This part looks for the pressure that gives ScZrNi3Ru3 (P-4m2) a lattice parameter a of 3.786 Å, within 0.002 Å. All runs use LDA in SIESTA. The workflow supports runs at 0, 2.5, 5 and 7.5 GPa and at no other settings.

To begin with, we calculate at 0 GPa and get 3.809 Å.

The value so far is too high. Since pressure usually shortens the lattice parameters, the next setting to try is 5 GPa, which gave 3.785 Å. This is close enough to the target of 3.786 Å, and the search ends after two runs.